# Dependence of the band gap of Al2GaIn3Se6 (single layer) on the biaxial strain in its plane and search for a target value

The biaxial strain in its plane at which the band gap of Al2GaIn3Se6 (single layer) reaches 3.110 eV, within 0.020 eV, is determined from calculations with PBE0@PBE in GPAW. The structures used here were obtained from a previous relaxation with PBEsol. The set of settings for which runs are possible is limited to 0, +0.75, +1.5 and +2.25 %.

At +0.75 %, a value of 3.275 eV is obtained. This value is too high. Since a single run does not show in which direction the setting must be changed, a second calculation is performed at +1.5 %, which gives 3.117 eV. This result meets the target within the tolerance. The search was accordingly concluded, two runs having been made in all.